## Search over the biaxial strain in the (001) plane for a target mean nearest-neighbour distance in Fe3RhN (Pm-3m)

For Fe3RhN (Pm-3m), the biaxial strain in the (001) plane required for a mean nearest-neighbour distance of 2.0690 Å within 0.0008 Å is located by successive PBE runs in Quantum ESPRESSO. Calculations are available only at the following settings: -1, -0.5, 0, +0.5 and +1 %.

Starting at 0 %, the calculation returns 2.0831 Å. The current value is too high. Since stretching a crystal usually moves its atoms apart, the next run uses -0.5 % and gives 2.0762 Å. From a straight line through the last two runs, the target lies at about -1.02 %. The run at -1 %, the closest available setting, gives 2.0693 Å. This meets the target of 2.0690 Å within tolerance, and the search stops.